At which biaxial strain in the (010) plane does the density of Si2SnO6 (C2) come to 3.503 g/cm³, within 0.010 g/cm³? This question is answered here with PBE calculations in GPAW 26.7.0. Only the settings -2.4, -1.2, 0, +1.2 and +2.4 % were available for the runs.

Starting at 0 %, the calculation returns 3.364 g/cm³. Physics gives a clear hint here: stretching a crystal usually lowers its density. With the value too low, the next setting to try was −2.4 %, and it produced 3.503 g/cm³. This is close enough to the target of 3.503 g/cm³, so the search ended after two runs.